The aim here is to find the pressure at which W3MoS8 (Imm2) attains a volume per atom of 16.8 Å³, to within 0.1 Å³. The answer comes from calculations with LDA, run in SIESTA. Calculations are available only at the following settings: 0, 2, 4 and 8 GPa.

Starting at 8 GPa gives a value of 15.5 Å³.

It is well established that pressure lowers the volume per atom. As the current result was too low, the setting 2 GPa was the sensible next choice, and it returned 16.4 Å³.

The two latest results, joined by a straight line, suggest about -0.7 GPa. At 0 GPa, the closest available value, the calculation gives 17.0 Å³.

No setting met the target. The results at 0 GPa and 2 GPa, which are neighbouring settings, bracket 16.8 Å³, yet neither lies within the tolerance. The closer of the two is 0 GPa, at 17.0 Å³, and a straight-line interpolation between them reaches the target near 0.7 GPa.